At which biaxial strain in its plane does the ionisation energy of P (single layer) reach 5.09 eV, within 0.01 eV? Calculations with PBE in VASP answer this. We can compute the crystal only at -1.6, -0.8, 0, +0.8 and +1.6 %.

Starting at 0 %, we get 5.04 eV. We are below the target but cannot yet tell which way to move, so the next run uses -1.6 % and returns 4.99 eV. A linear estimate places the target around +1.60 %. We take the nearest setting, +1.6 %, and obtain 5.08 eV. This result lies close enough to the target of 5.09 eV, and the search ends after three runs.